Search of crystals of space group Pm that contain phosphorus for a given mean nearest-neighbour distance

Goal: among 10 crystals of space group Pm that contain phosphorus, find one with a mean nearest-neighbour distance of 2.8367 Å, within 0.0100 Å. Mean nearest-neighbour distance is calculated one candidate at a time with LAK in VASP. The table lists the known mean atomic mass of each candidate.

| candidate | mean atomic mass (u) |
|---|---|
| Al3InAs2P2 | 51 |
| Al3BAs2P2 | 38 |
| Y3Sc3FeSbP | 68 |
| Ga4SbAs2P | 73 |
| Al2GaInP4 | 45 |
| Na2AsPH8O10 | 15 |
| Al3GaAs2P2 | 45 |
| Ga2In2SbAs2P | 84 |
| GaIn2BP4 | 54 |
| AlIn3P4 | 62 |

Guide for the selection: in earlier results for crystals of space group Pm that contain phosphorus, mean atomic masses and mean nearest-neighbour distances mostly rise together. The first crystal calculated is Al3GaAs2P2, with a mean nearest-neighbour distance of 2.4037 Å. This lies below the target. A crystal with a higher mean atomic mass is tried next: Y3Sc3FeSbP, at 68 u. The result is 2.8389 Å. The result is close enough to 2.8367 Å, so this crystal is the one. Search finished.